## Tuning the minimum direct gap of Ga8GeSnO16 (P-1) by biaxial strain in the (010) plane

For Ga8GeSnO16 (P-1), we look for the biaxial strain in the (010) plane that brings the minimum direct gap to 2.943 eV, allowing a tolerance of 0.010 eV. Each run is a calculation with r2SCAN in VASP. We should keep in mind that runs can only be made at the following settings: -3, -2, -1 and 0 %.

The first run, at 0 %, gives 2.850 eV. The first run used a setting at one end of the available range, and its value came out too low. Only settings on one side remain, so the next run uses −2 %. It gives 3.010 eV.

The straight line through the two most recent results crosses the target close to −1.2 %. So we run at −1 %, the nearest setting, and get 2.937 eV. That meets the tolerance, and we can stop after three runs.